We seek, among 13 crystals that contain arsenic, one with a band gap of 0.369 eV (tolerance 0.050 eV). Candidates are calculated one by one with AM05 in Elk. All structures were first relaxed using PBEsol. The candidates are listed below with their mean atomic mass, which is known beforehand.

| candidate | structure | mean atomic mass (u) |
|---|---|---|
| Al2AsP | P-4m2 | 40 |
| Al2SbAs | P-4m2 | 63 |
| Al3SbAsP | P3m1 | 51 |
| In3SbAsP | P3m1 | 95 |
| In4AsP3 | I-42m | 78 |
| Cs2AgAsCl6 | Fm-3m | 66 |
| MoSiAs | P4/nmm | 66 |
| AlGa2AsP2 | P3m1 | 51 |
| BAs | zinc blende | 43 |
| Ca3Ag3Sb2As | P-62m | 85 |
| Sr2Ca2AsPBr2 | I4/mmm | 65 |
| Al2In4As3P3 | Pmm2 | 69 |
| Ca3Ag3AsP2 | P-62m | 65 |

Earlier results suggest that, for crystals that contain arsenic, a higher mean atomic mass usually comes with a smaller band gap, so we choose accordingly.

Starting with In3SbAsP, the calculated band gap is 0.000 eV.

Too low, so Ca3Ag3Sb2As is tried next, with its lower mean atomic mass of 85 u. Result: 0.000 eV.

Below target, so the next candidate has a lower mean atomic mass. This is In4AsP3, at 78 u, giving 0.395 eV.

That matches the target within the tolerance, and the search is complete after three runs.